# Finding the strain along [100] under uniaxial stress that sets the transverse strain of SiSn (Imm2)

This search looks for the strain along [100] under uniaxial stress at which the transverse strain of SiSn (Imm2) comes to 0.504 %, within 0.050 %. Each run uses PET-OMat-S in UPET. Only the values -2, -1, +1 and +2 % can be sampled in the calculations.

The search begins at +1 %, which gives −0.222 %.

The last value was too low. It is known that a crystal that is stretched in one direction usually shrinks across it. This points to −2 % as the next setting. The run gave 0.507 %.

This meets the target of 0.504 % within the tolerance. The search ends.

By interpolation, the value would be exactly 0.504 % at about −1.99 %.